Finding the pressure at which Ti2FeSe2S2 (C2/m) reaches a set lattice parameter a

This search varies the pressure for Ti2FeSe2S2 (C2/m). The target lattice parameter a is 12.16 Å, within 0.02 Å. Each run is a calculation with PBEsol in GPAW 26.7.0. The available settings are 0, 5, 10 and 20 GPa. No other setting can be run.

The search starts at 0 GPa. The result is 12.42 Å. The value so far is too high. Since pressure usually shortens the lattice parameters, the next setting is 5 GPa. It gives 12.29 Å. Drawing a straight line through the last two results points to about 10.0 GPa. The next run is at 10 GPa, the nearest possible. It gives 12.17 Å. This lies within the tolerance. The search is complete after three runs.